Using VASP 6.6.1 with rev-vdW-DF2, a series of runs is made to locate the pressure at which the lattice parameter c of GeSn2C3 (P3m1) matches 11.123 Å to within 0.020 Å. It should be borne in mind that the workflow permits runs at 0, 2, 4, 6 and 8 GPa alone.

At 0 GPa, the starting point, the result is 11.346 Å. The value so far is too high. Since pressure usually shortens the lattice parameters, the next setting lies on the side this indicates, and 2 GPa gives 11.223 Å. Fitting a straight line to the last two results puts the target at roughly 3.6 GPa. The closest setting that can be used is 4 GPa, and it gives 11.124 Å. The target is reached to within tolerance, and the search ends.